The bulk modulus of crystals of space group P3m1 and a search for a target value

This search covers 16 crystals of space group P3m1. The target bulk modulus is 183.51 GPa, with a tolerance of 7.00 GPa. One candidate at a time is calculated with PET-OMat-S, using UPET 0.3.1. The following table lists the mean nearest-neighbour distance of the candidates. Each value is taken from earlier calculations.

| candidate | mean nearest-neighbour distance (Å) |
|---|---|
| TiSi2C3 | 1.9220 |
| Si3Ge5Pb3C | 2.4319 |
| Cu2AgRh | 2.6019 |
| Al2InSbAs2 | 2.5364 |
| AlPtIr | 2.5476 |
| MnZn2CdO4 | 2.0381 |
| ZrNb4CrN6 | 2.1771 |
| CdSnPbS3 | 2.8550 |
| MgPb2Se2S | 2.8899 |
| MgCd7Se8 | 2.6695 |
| AlGa2P2N | 2.1539 |
| AlGa3Sb2As2 | 2.5502 |
| MgZnHg2S4 | 2.4618 |
| Ni3CuAg2 | 2.5644 |
| HfWB | 2.2431 |
| GaIn2As3 | 2.5875 |

Earlier results for crystals of space group P3m1 show a pattern. Those with a larger mean nearest-neighbour distance mostly have a lower bulk modulus. This guides our choice among them. First, MgPb2Se2S is calculated. Its bulk modulus is 49.79 GPa. The value is too low. We therefore choose a crystal with a smaller mean nearest-neighbour distance. That crystal is MgZnHg2S4, with 2.4618 Å. It gives 53.39 GPa. This result is too low. A crystal with a smaller mean nearest-neighbour distance is tried next. That is TiSi2C3, with a mean nearest-neighbour distance of 1.9220 Å. It gives 182.94 GPa. This is within the tolerance of the target. This crystal is the one we were looking for.